### Tuning of the minimum direct gap of InAs (zinc blende) by thickness of a film with (110) faces

Sought is the thickness of a film with (110) faces at which InAs (zinc blende) has a minimum direct gap of 0.831 eV, within 0.020 eV. Calculations with PBE in Quantum ESPRESSO are used. Results can be obtained at 4.4, 6.6, 8.7 and 10.9 Å and at no intermediate or additional settings.

Starting at 4.4 Å, the result is 1.542 eV.

A result above the target was obtained at the very first setting, which lay at one end of the range. Only one direction was therefore left open, and 6.6 Å was run next, giving 0.842 eV.

The target of 0.831 eV is thus met within the tolerance, and the search is concluded after two runs.